The task here is to find, among 9 crystals of space group P-6m2 that contain carbon, a crystal whose maximum zone-centre phonon frequency without LO shift is 562.12 cm⁻¹ within 30.00 cm⁻¹. Each candidate is calculated in turn with SevenNet-0 in SevenNet.

The table below lists the mean nearest-neighbour distance of each candidate, as known from earlier calculations.

| candidate | mean nearest-neighbour distance (Å) |
|---|---|
| NbAlMoC | 2.324 |
| Ti3TaCN3 | 2.067 |
| RbHgCO3F | 1.844 |
| TaNbCN | 2.244 |
| Li2GaBC2 | 1.980 |
| RbCaCO3F | 1.813 |
| W3Mo2C5 | 2.196 |
| TiNb2CN2 | 2.215 |
| TaVPC | 2.281 |

We know from earlier results that, within crystals of space group P-6m2 that contain carbon, a larger mean nearest-neighbour distance usually comes with a lower maximum zone-centre phonon frequency without LO shift, and we let this guide the choice. For TiNb2CN2, the first candidate, the calculation yields 636.17 cm⁻¹. Since the value is too high, we choose TaNbCN, which has a larger mean nearest-neighbour distance of 2.244 Å. The calculation yields 632.81 cm⁻¹. This is too high, so the next candidate should have a larger mean nearest-neighbour distance. We take TaVPC, with a mean nearest-neighbour distance of 2.281 Å, and obtain 548.78 cm⁻¹. The result agrees with the target within the tolerance, so the search ends with this crystal.